# Adjusting share of Si replaced by Ga to reach a set lattice parameter a in Si6GeC5 (Cm)

The aim was to find the share of Si replaced by Ga at which the lattice parameter a of Si6GeC5 (Cm) reached 10.814 Å, within 0.007 Å. Calculations with r2SCAN in the unnamed code were used to answer this. Runs were possible only at the following settings: 0, 5.56, 8.33 and 16.67 %.

Starting at 16.67 %, the calculated value was 10.955 Å. A value that was too high came from the first run, which had used the setting at the end of the range. The search therefore continued with 8.33 % on the only side left, and this run gave 10.888 Å.

Since the last step had not gone far enough, the next run went on to 5.56 %. It gave 10.867 Å. The last step had gone the right way but not far enough, so the next run was made at 0 %, further on. It gave 10.817 Å. This met the tolerance, and no further runs were needed. In total, four runs were made.